# Search among crystals of space group C2 for a target formation energy

The task is to find which of 12 crystals of space group C2 has a formation energy of -3.5532 eV/atom, within 0.1000 eV/atom. The formation energy is calculated for one candidate at a time with r2SCAN in VASP 6.6.1. Values of mean nearest-neighbour distance for each candidate, from earlier calculations, are listed below.

| candidate | mean nearest-neighbour distance (Å) |
|---|---|
| Zr2HfTiSi4Ge4 | 2.6474 |
| AlGa2In2P5 | 2.4122 |
| CdGe2SnO7 | 1.8169 |
| Zr2Si3Ge | 2.6729 |
| LuScSi2O7 | 1.7233 |
| TaNb2Al2W3 | 2.6045 |
| Ni4WMo3Se16 | 2.4278 |
| Al3InAg4Se8 | 2.4716 |
| La3YTa2Nb2O16 | 1.9745 |
| Mg10InTl | 3.1318 |
| CdCu2GeSe2S2 | 2.3360 |
| Ti2Si3Ge | 2.5528 |

The selection uses a trend from earlier results for crystals of space group C2: where the mean nearest-neighbour distance is larger, the formation energy is mostly higher. For Zr2HfTiSi4Ge4, the first candidate, the calculated formation energy is -0.4624 eV/atom. The result exceeds the target. The next candidate has a smaller mean nearest-neighbour distance: LuScSi2O7 (1.7233 Å), which gives -3.4987 eV/atom. With this result the target of -3.5532 eV/atom is met. This is the crystal sought.